Finding the strain along [100] under uniaxial stress that gives VNi2 (Immm) the wanted maximum zone-centre phonon frequency without LO shift

I am searching for the strain along [100] under uniaxial stress that brings the maximum zone-centre phonon frequency without LO shift of VNi2 (Immm) to 274.81 cm⁻¹, within 0.30 cm⁻¹. Each run is an r2SCAN calculation in the unnamed plane-wave code. I can only run the calculations at -2, -1, 0, +1 and +2 %.

At 0 % the result is 279.63 cm⁻¹.

Above target. One run is not enough to choose a direction, so next is +2 %, giving 274.89 cm⁻¹. Good enough: the result is within tolerance, and I made two runs in total.